Using PBE+D3(BJ) in CP2K, calculate the effective electron mass of 10 crystals that contain oxygen one by one until one comes to 0.256 mₑ within 0.010 mₑ. Structures were relaxed beforehand with PBEsol. The candidates and their band gaps, known from earlier runs:

| candidate | structure | band gap (eV) |
|---|---|---|
| K2Si2O5 | I4_1/a | 4.5 |
| AlGa2InO6 | R3 | 2.6 |
| ZnCdC2O6 | R32 | 3.3 |
| Cu2HIO | Pnma | 0.5 |
| ZnAlInO4 | Imma | 2.2 |
| ZnCdSn2O4 | Pmm2 | 1.2 |
| CaLiSnHO4 | P2_1 | 2.8 |
| Zn2AlGa2InO8 | Pm | 1.5 |
| SiSn3O8 | Pmm2 | 1.2 |
| MgZn4O5 | Cm | 1.1 |

Within crystals that contain oxygen, earlier results suggest that a larger band gap mostly means a larger effective electron mass. Candidates picked with that in mind. Started with ZnCdC2O6. Its effective electron mass comes out at 0.707 mₑ. Going to a smaller band gap because the value is too high: Cu2HIO, band gap 0.5 eV, result 0.220 mₑ. A straight line through the last two results puts the target at a band gap of about 0.7 eV. Nearest of those left is MgZn4O5, at 1.1 eV, and it gives 0.194 mₑ. The result for MgZn4O5 moved away from the target, against the rule of thumb, so band gap is not all that counts. Carrying on. Since the last result is too low, tried Zn2AlGa2InO8 (a larger band gap, 1.5 eV) and got 0.226 mₑ. From a linear estimate the target should lie at a band gap of about 1.9 eV. The nearest candidate still untried is ZnAlInO4, at 2.2 eV, which gives 0.257 mₑ. This is the crystal sought (target 0.256 mₑ). Search stopped after five runs.